**Crystals of space group R-3m screened for a target volume per atom**

Which of 11 crystals of space group R-3m has a volume per atom of 14.38 Å³, within 1.00 Å³? The volume per atom is calculated for one candidate at a time, with PBE in VASP 6.6.1.

The table below lists the candidates together with their mean atomic mass, which is already known.

```json
[
  {"candidate": "AsTe2", "mean atomic mass (u)": 110.0},
  {"candidate": "HfC5", "mean atomic mass (u)": 39.8},
  {"candidate": "MgSi2N", "mean atomic mass (u)": 23.6},
  {"candidate": "Li2H5", "mean atomic mass (u)": 2.7},
  {"candidate": "In3As", "mean atomic mass (u)": 104.8},
  {"candidate": "AlRu", "mean atomic mass (u)": 64.0},
  {"candidate": "TaH4", "mean atomic mass (u)": 37.0},
  {"candidate": "B3C2", "mean atomic mass (u)": 11.3},
  {"candidate": "La2AsN", "mean atomic mass (u)": 91.7},
  {"candidate": "Cs3Ge2S3", "mean atomic mass (u)": 80.0},
  {"candidate": "Mg2I", "mean atomic mass (u)": 58.5}
]
```

Among crystals of space group R-3m, a higher mean atomic mass has mostly been found together with a larger volume per atom in earlier results. The search makes use of this.

We begin with Mg2I, which gives 29.59 Å³.

This is too high, so a crystal with a lower mean atomic mass is chosen next: B3C2, with a mean atomic mass of 11.3 u. It gives 8.43 Å³.

The last two results indicate, by a linear estimate, a mean atomic mass of roughly 24.6 u. Among those left, MgSi2N with 23.6 u is nearest, and its result is 15.10 Å³.

The result falls within the tolerance, and the search among the crystals stops here after three runs.